We look for the biaxial strain in the (001) plane that brings the volume per atom of NiPdSi2 (P2_1/m) to 14.07 Å³ (tolerance 0.03 Å³), calculating with PBE in the unnamed code. The choice is limited to 0, +1.5, +3 and +4.5 %. Settings in between can't be run.

At 0 %, the result is 13.69 Å³. We are too low at the moment. Since stretching a crystal usually gives it more volume, +1.5 % is the sensible next step. It comes out at 13.88 Å³.

The linear estimate from the last two runs is about +3.0 %. The closest available setting is +3 %, and it gives 14.06 Å³. This meets the target, and we stop.